### Candidates among crystals of space group P6/mmm that contain boron with a prescribed Young's modulus

Sought: a crystal among 12 crystals of space group P6/mmm that contain boron whose Young's modulus is 598 GPa, within 10 GPa. The Young's modulus is obtained with PBEsol in VASP, for one candidate at a time. For each candidate, the mean nearest-neighbour distance had already been calculated. These values are collected in the table below.

| candidate | mean nearest-neighbour distance (Å) |
|---|---|
| FeB2 | 1.900 |
| Y3ZrB8 | 2.114 |
| YZr3B8 | 2.061 |
| HfNb3B8 | 2.005 |
| MgTi3B8 | 1.947 |
| LuYCo6B4 | 2.184 |
| ZrB2 | 2.058 |
| LaRu3B2 | 2.326 |
| LuB2 | 2.106 |
| VB2 | 1.908 |
| TiB2 | 1.949 |
| HfB2 | 2.036 |

Earlier results for crystals of space group P6/mmm that contain boron show that those with a larger mean nearest-neighbour distance mostly have a lower Young's modulus. This was used to guide the choice of candidates.

For the first candidate, Y3ZrB8, a value of 403 GPa is found. Since the value is too low, a candidate with a smaller mean nearest-neighbour distance is chosen. VB2 (1.908 Å) gives 599 GPa. The target of 598 GPa is matched within the tolerance by this crystal, and the search was closed after two runs.